The question is which of 9 films that contain oxygen reaches a band gap of 3.075 eV to within 0.060 eV. Candidates are calculated one after another with PBEsol+D3 in SIESTA 5.4.2.

Values of mean nearest-neighbour distance from earlier calculations are given for all candidates in the table below.

```
candidate      crystal structure    film  mean nearest-neighbour distance (Å)
Si2N2O(010)               Cmc2_1  11.1 Å                                 1.66
In2Ge2O7(110)               C2/m   5.3 Å                                 1.85
LaAuO2(11-20)               R-3m   7.8 Å                                 2.07
ZnO(110)             zinc blende   8.1 Å                                 1.92
GeO2(0001)                P3_121   5.6 Å                                 1.72
CdO(11-20)              wurtzite   7.2 Å                                 2.14
Zn2CdO3(100)              Cmc2_1  10.1 Å                                 1.96
K2Zn6O7(100)            P4_2/mnm  10.8 Å                                 2.01
In2O3(0001)                 R-3c   7.2 Å                                 2.08
```

The choice is guided by earlier results for films that contain oxygen: in most of them, a larger mean nearest-neighbour distance is accompanied by a smaller band gap.

1. ZnO(110) is calculated first, giving a band gap of 1.465 eV.
2. Below target. Next: GeO2(0001), smaller mean nearest-neighbour distance (1.72 Å). Result: 1.825 eV.
3. Too low. Moving to a smaller mean nearest-neighbour distance, the search takes Si2N2O(010), whose mean nearest-neighbour distance is 1.66 Å, and obtains 3.102 eV.

This is the crystal that was sought, and the search ends.